This experiment searches 16 films with (110) faces that contain chlorine for an ionisation energy of 5.50 eV, with a tolerance of 0.10 eV. The ionisation energy of each candidate is obtained separately with PBEsol in VASP.

The table below lists the mean nearest-neighbour distance of each candidate, taken from earlier calculations.

| candidate | crystal structure | film | mean nearest-neighbour distance (Å) |
|---|---|---|---|
| ZnCl2(110) | I-42d | 5.8 Å | 2.2413 |
| NaLiCl2(110) | – | 7 Å, Na at the surface | 2.5427 |
| LiCl(110) | rock salt | 7.2 Å | 2.3648 |
| RbKCl2(110) | – | 9 Å, Rb at the surface | 3.0920 |
| LiAgCl2(110) | – | 7 Å, Ag at the surface | 2.5347 |
| RbK2Cl3(110) | I4/mmm | 9.5 Å | 3.1232 |
| Cs2TiBr2Cl4(110) | Imm2 | 6.0 Å | 2.6347 |
| Cs2HfCl6(110) | Fm-3m | 10.9 Å | 2.6803 |
| Li2ClF(110) | P4/mmm | 11.8 Å | 2.1455 |
| K2PtCl6(110) | Fm-3m | 3.4 Å | 2.4976 |
| CsTlICl(110) | P4mm | 17.1 Å | 3.1338 |
| KNaCl2(110) | – | 9 Å, Na at the surface | 2.8392 |
| CsKCl2(110) | – | 9 Å, Cs at the surface | 3.0990 |
| AgCl(110) | rock salt | 21.2 Å | 2.6808 |
| Cu2Ag3Cl5(110) | – | 10 Å, Cu at the surface | 2.4486 |
| CsCl(110) | rock salt | 9.8 Å | 3.3275 |

The choice is guided by earlier results for films with (110) faces that contain chlorine: in most of them, a larger mean nearest-neighbour distance is accompanied by a lower ionisation energy.

1. The calculation of Cu2Ag3Cl5(110), as first candidate, yields 5.89 eV.
2. Above target. Next: Cs2HfCl6(110), larger mean nearest-neighbour distance (2.6803 Å). Result: 7.13 eV.
3. The outcome for Cs2HfCl6(110) runs counter to the expected tendency. Clearly more than the mean nearest-neighbour distance matters here. The search is continued. Since the value lies above the target, CsCl(110) is chosen for its larger mean nearest-neighbour distance of 3.3275 Å. Its result is 5.54 eV.

This crystal meets the target of 5.50 eV, which concludes the search after three runs.